Adjusting the share of As replaced by P to reach a target volume per atom in Ga3SbAs2 (Imm2)

A value of the share of As replaced by P is looked for at which the volume per atom of Ga3SbAs2 (Imm2) lies within 0.1 Å³ of 24.1 Å³. The calculations are done in UPET 0.3.1 with PET-OMat-S. It should be kept in mind that runs are possible at 0, 25, 50, 75 and 100 % and at no other settings.

At 50 %, the first run gives 24.7 Å³.

Here the result lies too high. To find out which way to go, a second run is needed, and it is made at 75 %. A value of 24.1 Å³ is obtained. The required accuracy has been reached, and the search is finished with two runs.